Using MACE-MPA-0 in MACE, we look for the biaxial strain in the (0001) plane at which Al2GaInO6 (R3) reaches a mean nearest-neighbour distance of 1.9102 Å, allowing a deviation of 0.0020 Å. We cannot choose the setting freely, because runs are possible only at -3.6, -2.4, -1.2 and 0 %.

The search begins at 0 %, where the value is 1.9219 Å.

As stretching a crystal usually moves its atoms apart, and the present value is too high, the search moves towards -1.2 %. With this setting we obtain 1.9102 Å.

This agrees with the target within the tolerance, which concludes the search.